Locating a required density of states near the Fermi level among crystals of space group C2 that contain tin

Among 9 crystals of space group C2 that contain tin, we seek a density of states near the Fermi level of 0.31 states/eV per atom, within 0.01 states/eV per atom. Each trial is one PBEsol calculation in VASP. From earlier calculations, the candidates have the following values of volume per atom.

```
candidate   volume per atom (Å³)
Au5Sn                      17.85
In2AgAuSn6                 24.76
InAu4Sn                    19.30
Ag5Sn                      17.57
AgAuSn3                    23.67
In4AgAuSn4                 24.53
LiAg3Sn2H4                 14.12
In5Sn                      25.81
Cu5Sn                      12.99
```

Guide: in earlier results for crystals of space group C2 that contain tin, the density of states near the Fermi level is mostly higher where the volume per atom is larger. First, In2AgAuSn6. Its density of states near the Fermi level comes out as 0.40 states/eV per atom. The result is above the target, so we move to a smaller volume per atom and take InAu4Sn, at 19.30 Å³. Result: 0.31 states/eV per atom. This crystal meets the tolerance and ends the search.